I wanted to find the biaxial strain in the (100) plane at which ZnSnO3 (C2/m) has a volume per atom of 12.283 Å³, give or take 0.010 Å³, and used rigid-ion Morse in LAMMPS to get there. For this I'm restricted to runs at -0.8, 0, +0.8 and +1.6 %.

I started at 0 % and got 12.123 Å³.

The result so far is too low, and stretching a crystal usually gives it more volume. That points to +1.6 %, and the run there gave 12.282 Å³.

That is within the tolerance, so I stopped there.